At which share of K replaced by Rb does the lattice parameter c of K3Ta3B2O12 (P-62m) reach 3.928 Å, to within 0.001 Å? Calculations with SevenNet-l3i5+D3(BJ) in SevenNet 0.13.0 answer this. The available settings are 0, 33.3, 66.7 and 100 %, and no others.

At 100 %, the first calculation gives 3.954 Å. 33.3 % comes next and gives 3.936 Å. The opening run, made at the end of the range, came out too high, which left only one direction to search. On a linear estimate the target lies at about 4 %. The nearest setting that can be used is 0 %. It gives 3.928 Å. This lies close enough to the target of 3.928 Å, and the search stops after three runs.